This part of the data set records a search for the pressure that brings the density of Si3N4 (P6_3/m) to 3.26 g/cm³, to within 0.01 g/cm³, using calculations with CHGNet 0.3.0 in the chgnet package. Because runs are possible only at 0, 3, 6 and 9 GPa, any setting outside this list lies beyond what the data set can address.

The first run, at 3 GPa, gives 3.18 g/cm³.
The result up to here was too low. Given that pressure raises the density, the appropriate next setting was 9 GPa, and it gave 3.26 g/cm³.
As this lies within the tolerance of the target, the search ended at this point.